**A target Young's modulus among crystals that contain gallium**

Which of 11 crystals that contain gallium has a Young's modulus of 167.72 GPa, within 5.00 GPa? Candidates are calculated one at a time, using PET-OMat-S in UPET 0.3.1.

The mean nearest-neighbour distance of every candidate is known from earlier calculations. It is listed below.

```
candidate          mean nearest-neighbour distance (Å)
Sr6AlGaN6 (P-6)                                   2.17
Al5GaIn2 (Fmmm)                                   2.88
AlGaIn4N6 (P3m1)                                  2.05
ScGaIn2O6 (P-6m2)                                 2.06
GaNiIrBi (Pmn2_1)                                 2.55
Al2GaIn2P5 (Imm2)                                 2.42
CrGa8W (C2/m)                                     2.64
AlGa4InAs6 (Cm)                                   2.50
Al2GaB2N5 (R3m)                                   1.71
Ga2Fe3Co3C (P4mm)                                 2.18
Al3Ga4InAs8 (Pm)                                  2.49
```

For crystals that contain gallium, mean nearest-neighbour distance and Young's modulus tend to move in opposite directions. Earlier results show a larger mean nearest-neighbour distance mostly paired with a lower Young's modulus. This steers the choice.

1. The search starts with CrGa8W. The result is 98.80 GPa.
2. The result falls short of the target. So the search moves to a smaller mean nearest-neighbour distance, picking Al2GaIn2P5 (2.42 Å). The result is 101.40 GPa.
3. The result is too low. Next is ScGaIn2O6, with a smaller mean nearest-neighbour distance (2.06 Å). It gives 170.75 GPa.

This crystal meets the target of 167.72 GPa. The search stops.